## Which of the crystals that contain calcium has the wanted Debye temperature

The task is to find, among 12 crystals that contain calcium, one whose Debye temperature equals 532 K within 10 K. Calculations with PBEsol in Quantum ESPRESSO are done one candidate at a time. Each candidate's volume per atom is available from earlier calculations. These values appear in the table that follows.

| candidate | structure | volume per atom (Å³) |
|---|---|---|
| CaTl3 | Cu3Au type | 26.835 |
| SrCa2As2 | P-3m1 | 29.664 |
| SrCaTe2 | P4/mmm | 33.711 |
| Ca2CdC3N6 | C2/m | 13.824 |
| BaCaNb2O6 | Fm-3m | 13.123 |
| Ca2HN | R-3m | 15.559 |
| CaLa3 | Cu3Au type | 35.368 |
| CaPbTe2 | P4/mmm | 32.514 |
| Ca2PCl | R-3m | 24.548 |
| Ca2MgSbN | P4/mmm | 20.201 |
| SrCa2P2 | P-3m1 | 27.671 |
| Ca3AsBr3 | Pm-3m | 28.690 |

Earlier results suggest a rule that holds for crystals that contain calcium. Where the volume per atom is larger, the Debye temperature is mostly lower. We follow this rule in choosing candidates.

The search starts with CaLa3, which gives 168 K. The result lies below the target. We therefore turn to a crystal with a smaller volume per atom: Ca2CdC3N6, at 13.824 Å³. Its value is 356 K. The value is too low. A smaller volume per atom is called for, so BaCaNb2O6 comes next (13.123 Å³). The result is 540 K. This is the crystal we were looking for.